This search looks for the strain along [001] under uniaxial stress that gives Ga2InN3 (I-4m2) a band gap of 1.36 eV, with a tolerance of 0.01 eV. All runs use G0W0@PBE in VASP 6.6.1. All calculations use crystal structures relaxed previously with PBEsol. The available settings are limited to -2, -1, 0, +1 and +2 %.

Starting at 0 % gives a value of 1.45 eV. Too high, but the direction is not yet known, so the next run is at -1 %. It gives 1.49 eV. By a straight line through the two latest values, the target lies at about +2.2 %. At +2 %, the nearest setting, the result is 1.36 eV. This is within the tolerance. The search ends after three runs.